At what pressure does the mean nearest-neighbour distance of CsOs2O6 (Fd-3m) reach 2.0260 Å within 0.0020 Å? Runs with r2SCAN in the unnamed code settle this. Calculations are available only at 0, 3, 6, 9 and 12 GPa, so the answer must be chosen from these settings.

At 12 GPa, the starting point, the result is 2.0072 Å.

It is known that pressure usually brings the atoms closer together. The present value is too low, so the search moves to 6 GPa and obtains 2.0253 Å. This meets the target of 2.0260 Å within the tolerance, and no further runs are needed.